## A target net spin moment per atom among crystals of space group R-3m

Among 10 crystals of space group R-3m, one with a net spin moment per atom of 0.25 μB, within 0.01 μB, is sought. Candidates are calculated one at a time with PBEsol+SOC in VASP 6.6.1. The crystal structures were relaxed beforehand with r2SCAN. From earlier calculations, the density of states near the Fermi level of every candidate is already known.

| candidate | DOS within 0.2 eV of the Fermi level (states/eV per atom) |
|---|---|
| CaCoF6 | 0.65 |
| LiNiO2 | 0.55 |
| BaCoF6 | 0.83 |
| CoNiSe2 | 0.94 |
| NiAuO2 | 0.56 |
| AlFeAu2O4 | 0.62 |
| CoNiS2 | 0.84 |
| NiCuO2 | 0.55 |
| NiAgO2 | 0.58 |
| MnPdO2 | 0.60 |

Among crystals of space group R-3m, a higher density of states near the Fermi level mostly goes with a smaller net spin moment per atom, according to earlier results. The choice of candidate follows this.

Calculated first, CoNiS2 gives a net spin moment per atom of 0.17 μB.

Since the value is too low, BaCoF6 follows, with its lower density of states near the Fermi level of 0.83 states/eV per atom. The result is 0.12 μB.

With BaCoF6, the result moves away from the target despite its density of states near the Fermi level. The rule of thumb is only a guide, and the search continues. Since the value is too low, CaCoF6 follows, with its lower density of states near the Fermi level of 0.65 states/eV per atom. The result is 0.12 μB.

That lies below the target. Choosing a lower density of states near the Fermi level leads to NiAuO2, at 0.56 states/eV per atom, which gives 0.22 μB.

The result is too low. Next is LiNiO2, whose density of states near the Fermi level is lower at 0.55 states/eV per atom, and it gives 0.25 μB.

This crystal is the one that was looked for, so the search ends here.